Which pressure gives TlS (I4/mcm) a mean nearest-neighbour distance of 2.7531 Å, to within 0.0040 Å? PBEsol runs in VASP settle this. The accessible settings are limited to 0, 2, 4 and 8 GPa.

At 8 GPa the first run gives 2.6797 Å. The result so far is too low. As pressure usually brings the atoms closer together, the search moves to 2 GPa, which yields 2.7264 Å. By a straight line through the last two points, the target lies at about -1.4 GPa. 0 GPa is nearest and gives 2.7523 Å. This lies within the tolerance of the target, so no further run is needed. Total: three runs.